Using PBE in SIESTA, I looked for the biaxial strain in its plane at which the film height of CrGeTe3 (single layer) equals 3.500 Å to within 0.006 Å. The settings available to me were limited to 0, +1.2, +2.4 and +3.6 %.

I started at +2.4 % and got 3.418 Å. Too low, but a single run does not show which way the value moves. A second run at +3.6 % gives 3.378 Å. Drawing a straight line through the last two results, I expect the target near -0.1 %. I ran the closest available setting, 0 %, and got 3.504 Å. That is close enough to the target of 3.500 Å, so the search ends after three runs.